Among 14 crystals that contain carbon, one was sought with an effective hole mass of 0.73 mₑ, within 0.05 mₑ. The r2SCAN calculations, run in VASP 6.6.1, took one candidate at a time.

Previous calculations supplied the starting point, namely the minimum direct gap of each candidate, listed here.

| candidate | minimum direct gap (eV) |
|---|---|
| Ge7C5 (R3) | 0.9 |
| Si7SnC8 (F-43m) | 1.7 |
| LiAlC (P6_3/mmc) | 2.2 |
| Si6GeC5 (P31m) | 1.9 |
| Al4C3 (R-3m) | 2.4 |
| HfSnC2 (P-4m2) | 1.4 |
| CuSeCN (P6_3mc) | 2.2 |
| TiSiC2 (Pmc2_1) | 0.9 |
| Si3CO8 (C2/m) | 3.5 |
| ZrSi4C5 (R3m) | 1.0 |
| Ga4SeC2S (I-4) | 1.8 |
| BaCO3 (R3m) | 5.3 |
| SiC (wurtzite) | 4.5 |
| Zr3Si5C8 (P-4) | 0.7 |

Previous calculations on crystals that contain carbon had shown a tendency for the effective hole mass to be larger when the minimum direct gap was larger. That tendency guided which candidate came next.

The first candidate was CuSeCN, with an effective hole mass of 0.58 mₑ. The value was too low, pointing to a larger minimum direct gap. The next candidate, Al4C3 with 2.4 eV, gave 0.75 mₑ. This crystal met the target, and the search ended there.